Here's a search through 12 films that contain palladium for a density of states near the Fermi level of 0.575 states/eV per atom (tolerance 0.020 states/eV per atom). Each density of states near the Fermi level is a PBE calculation in Quantum ESPRESSO 7.5, done one candidate at a time. Earlier calculations give the following mean nearest-neighbour distance for the candidates:

| candidate | crystal structure | film | mean nearest-neighbour distance (Å) |
|---|---|---|---|
| PdPt(110) | I4_1/amd | 5.6 Å | 2.6892 |
| PdPtSi2(010) | Pmc2_1 | 18.2 Å | 2.4264 |
| NiPdBi2(11-20) | P-3m1 | 4.3 Å | 2.6160 |
| PdPtSi(110) | half-Heusler | 10.1 Å | 2.4460 |
| PdSi(100) | Pnma | 8.4 Å | 2.4293 |
| PdSe2(010) | Pa-3 | 9.4 Å | 2.4735 |
| AlPd(110) | CsCl type | 4.4 Å | 2.6036 |
| HfPd2(110) | I4/mmm | 4.8 Å | 2.6591 |
| NiPdSiGe(010) | Pmc2_1 | 18.2 Å | 2.3731 |
| Pd2PbAs2(100) | P4/nmm | 4.4 Å | 2.5847 |
| FePd(11-20) | R-3m | 9.5 Å | 2.5804 |
| MnCoPd2(110) | Pmmm | 6.7 Å | 2.6111 |

What helps here is that, in earlier results for films that contain palladium, a larger mean nearest-neighbour distance has mostly come with a higher density of states near the Fermi level. So the mean nearest-neighbour distance can guide which one to check. Starting with AlPd(110), the calculated density of states near the Fermi level is 0.496 states/eV per atom. Too low means going to a larger mean nearest-neighbour distance. For NiPdBi2(11-20) (mean nearest-neighbour distance 2.6160 Å) the result is 0.564 states/eV per atom. This one meets the target of 0.575 states/eV per atom, so the search ends here after two runs.